Strain along [0001] under uniaxial stress needed for a chosen density in ZrNb2V3N6 (P3m1)

We looked for the strain along [0001] under uniaxial stress at which the density of ZrNb2V3N6 (P3m1) comes to 7.15 g/cm³, allowing a tolerance of 0.01 g/cm³. Each run used PBE in VASP. Calculations are available only at the following settings: -1, 0, +1 and +2 %.

At 0 %, the starting point, the result is 7.17 g/cm³. The value so far is too high. Since stretching a crystal usually lowers its density, the next setting to try is +1 %, which gives 7.12 g/cm³. No setting reaches the target within the tolerance. The target of 7.15 g/cm³ lies between the results for 0 % and +1 %, which are neighbours, but neither is close enough. The nearer one is 0 %, with 7.17 g/cm³. A straight line between the two results would hit the target at about +0.4 %.